Finding a crystal with a chosen band gap among crystals of space group R-3

Out of 11 crystals of space group R-3, I looked for one with a band gap of 1.73 eV, within 0.20 eV. Each candidate was calculated in turn using r2SCAN+D3(BJ) in the unnamed code. The following table shows the mean nearest-neighbour distance of each candidate, which was obtained in earlier calculations.

```
candidate,mean nearest-neighbour distance (Å)
La2MgHfO6,2.126
MgAsSe3,2.398
Lu2O3,2.169
CaSnO3,2.096
GeSbTe3,2.656
LiNbO3,1.930
NaNbO3,1.977
CdPSe3,2.315
KNbO3,2.051
Zr2HfSe6,2.672
LiTaO3,1.948
```

Earlier results for crystals of space group R-3 show that those with a larger mean nearest-neighbour distance mostly have a smaller band gap, and this was used to guide the choice of candidates.

The calculation for La2MgHfO6, the first candidate, gives 4.86 eV.

As this is too high, a crystal with a larger mean nearest-neighbour distance was needed, and GeSbTe3, at 2.656 Å, gives 0.37 eV.

As this is too low, a crystal with a smaller mean nearest-neighbour distance was needed, and MgAsSe3, at 2.398 Å, gives 1.77 eV.

The result is within the tolerance of the target, which means this is the crystal being looked for. The search took three runs.